The task is to pick, from 9 films with (11-20) faces, a crystal whose electron affinity is 3.794 eV, give or take 0.040 eV. Each candidate is calculated in turn with RPBE, using VASP. Before these calculations, the crystal structures had been relaxed with PBEsol.

The table below lists the band gap of each candidate, known from earlier calculations.

\begin{tabular}{lrrr}
\hline
candidate & crystal structure & film & band gap (eV) \\
\hline
AlGaAsN(11-20) & P3m1 & 7.1 Å & 0.62 \\
LiNbO3(11-20) & R3c & 10.3 Å & 3.13 \\
AlIn2P2N(11-20) & P3m1 & 7.7 Å & 1.01 \\
Ge3Sn(11-20) & R3m & 8.3 Å, H-capped & 0.84 \\
SnPb2Se3(11-20) & P-3m1 & 4.3 Å & 1.30 \\
AlCuO2(11-20) & P6\_3/mmc & 7.1 Å & 1.58 \\
CdSnAs2(11-20) & R-3m & 4.0 Å & 1.21 \\
ScAgS2(11-20) & R3m & 7.4 Å & 1.74 \\
MgTiAu2Ge2(11-20) & R3m & 4.3 Å & 0.23 \\
\hline
\end{tabular}

Earlier results for films with (11-20) faces show that those with a larger band gap mostly have a smaller electron affinity. We can use this to guide our choice among the candidates.

Our first choice is LiNbO3(11-20), and the calculation gives 3.657 eV. Too low. So the next pick has a smaller band gap. ScAgS2(11-20), with 1.74 eV, gives 3.801 eV. This falls within the tolerance, so the search is complete after two runs, and this crystal is our answer.